Finding the biaxial strain in its plane that gives ScSbTe2Se (single layer) the wanted band gap

The goal is a band gap of 1.825 eV for ScSbTe2Se (single layer), within 0.006 eV. We change the biaxial strain in its plane and calculate the band gap with GLLB-SC, using GPAW 26.7.0. The crystal structures were relaxed beforehand with another method, r2SCAN. Pick the setting from this list: 0, +1, +2 and +4 %. Other values cannot be run.

First we calculate at 0 %. This gives 1.758 eV.

The result of the first run, at an end setting, is too low. This leaves settings on one side only. So +1 % is the next choice. It gives 1.794 eV.

A straight line through the last two points crosses the target near +1.9 %. The closest setting we can run is +2 %. It gives 1.827 eV.

This is close enough to 1.825 eV. We stop after three runs.